### Adjustment of strain along [001] under uniaxial stress to reach a set minimum optical phonon frequency for Pt2Si (I4/mmm)

The question was at which strain along [001] under uniaxial stress the minimum optical phonon frequency of Pt2Si (I4/mmm) would be 126 cm⁻¹, with a tolerance of 1 cm⁻¹. It was answered by runs with PBE in CP2K. The runs were restricted to the following settings: 0, +0.5, +1 and +1.5 %.

The run at +1 % came first and gave 128 cm⁻¹. With the result too high and no direction yet known, the next run was placed at 0 %. It gave 134 cm⁻¹. The straight line through the two most recent results crossed the target near +1.33 %. At +1.5 %, the nearest available setting, the result was 125 cm⁻¹. This lay within the tolerance, and no further settings were tried.

The runs described above are listed below in the order in which they were made.

```json
[
  {"strain (%)": 1, "min. optical phonon at Γ (cm⁻¹)": 128},
  {"strain (%)": 0, "min. optical phonon at Γ (cm⁻¹)": 134},
  {"strain (%)": 1.5, "min. optical phonon at Γ (cm⁻¹)": 125}
]
```